**Which share of As replaced by P gives InAs (zinc blende) the maximum zone-centre vibration frequency we want**

For InAs (zinc blende), I searched for the share of As replaced by P that gives a maximum zone-centre vibration frequency of 316 cm⁻¹, within 2 cm⁻¹. The runs used r2SCAN in the unnamed code. At the moment the only settings I can compute are 0, 25, 50, 75 and 100 %.

The first run, at 25 %, gives 298 cm⁻¹. This is too low. I needed a second point to see the direction. At 75 % I get 315 cm⁻¹. This one is within the tolerance. The search is finished.